I want the share of As replaced by P that brings the lattice parameter a of AlGa4SbAs4 (Cm) to 21.23 Å, within 0.04 Å, and I find it through SevenNet-l3i5 calculations in SevenNet 0.13.0. Only the following settings can be used for a run: 0, 25, 50, 75 and 100 %.

My first run is at 100 % and gives 20.70 Å. Run one was made at the extreme setting and fell short of the target. With the remaining settings all on one side, 75 % came next. Its result was 20.85 Å. The straight line through the last two results crosses the target at about 12 %. At the nearest setting, 0 %, I get 21.48 Å. A linear estimate from the last two runs puts the target near 30 %, so I run at 25 %, the closest setting available. It gives 21.24 Å. The value is within the tolerance, which completes the search in four runs.